Among 11 crystals of four elements, one with an effective hole mass of 1.292 mₑ ± 0.080 mₑ is sought. Each candidate is calculated in turn, using PBE in CP2K. The crystal structures were relaxed beforehand with PBEsol.

The table below lists the band gap of every candidate, taken from earlier calculations.

| candidate | structure | band gap (eV) |
|---|---|---|
| Mg2TiSiO6 | R3 | 3.5 |
| AlGaIn6N8 | P3m1 | 0.4 |
| LuScTa2O8 | P2 | 4.1 |
| Ga3InB2P6 | P-4m2 | 0.4 |
| HfTiPb2O6 | R3m | 2.6 |
| ScAl2GaO6 | I-42m | 2.3 |
| KScTi2O6 | Pmm2 | 3.0 |
| RbY2CuS4 | Cmcm | 0.9 |
| Li2NbSbO6 | R-3 | 2.8 |
| BaHfAl2O6 | R32 | 3.3 |
| ZrHfPb2O6 | I4mm | 2.2 |

Earlier results for crystals of four elements show that those with a larger band gap mostly have a larger effective hole mass. This guides the choice of candidates.

The search begins with Ga3InB2P6, which gives 0.250 mₑ.

That is too low. Next comes a crystal with a larger band gap: ZrHfPb2O6, at 2.2 eV. It gives 0.545 mₑ.

Below target. BaHfAl2O6, whose band gap is larger at 3.3 eV, gives 1.075 mₑ.

The value is too low. Mg2TiSiO6, with a larger band gap of 3.5 eV, comes next and gives 1.690 mₑ.

No remaining candidate has a band gap between 3.3 eV and 3.5 eV, the range implied by the results so far and by the search rule. The search therefore ends without a match. Closest value: 1.075 mₑ, for BaHfAl2O6.